To find a crystal among 10 crystals that contain sodium whose mean nearest-neighbour distance is 2.95 Å, within 0.05 Å, we run LAK calculations in VASP for one candidate at a time. The candidates and their known mean atomic mass are these:

| candidate | structure | mean atomic mass (u) |
|---|---|---|
| Na2PdO6 | R-3 | 27.60 |
| Na3Bi | P6_3/mmc | 69.49 |
| NaS4I | I4_1/amd | 46.35 |
| BaNaRePbO6 | F-43m | 64.97 |
| NaYS2 | R-3m | 44.00 |
| Na2TaNbO6 | Pmm2 | 41.58 |
| NaPCO | R3m | 20.49 |
| Na2WO4 | spinel | 41.97 |
| Na2Pt | P6_3/mmc | 80.35 |
| Na2BrCl | P4/mmm | 40.33 |

In earlier results for crystals that contain sodium, the mean atomic mass and the mean nearest-neighbour distance mostly rise together, those with a higher mean atomic mass having a larger mean nearest-neighbour distance. We follow this trend in choosing. For Na2TaNbO6, the first candidate, the result is 2.03 Å. Since the result is too low, we move to BaNaRePbO6, whose mean atomic mass of 64.97 u is higher. Its result is 2.14 Å. The result is too low. Following the rule of thumb, we pick Na2Pt, which has a higher mean atomic mass of 80.35 u, and obtain 2.93 Å. It matches the target of 2.95 Å, and the search stops with this crystal.